I want the biaxial strain in the (001) plane that brings the in-plane stress of GaAs (zinc blende) to 1.24 GPa, within 0.30 GPa, and I find it through MACE-MPA-0 calculations in MACE. Only the following settings can be used for a run: -3, -1.5, +1.5 and +3 %.

I start at -1.5 %, which gives -1.36 GPa.

The value so far is too low. Since more stretching needs more tensile stress, I moved to +1.5 %, which gave 1.20 GPa.

The search is complete after two runs, as the result falls within the tolerance.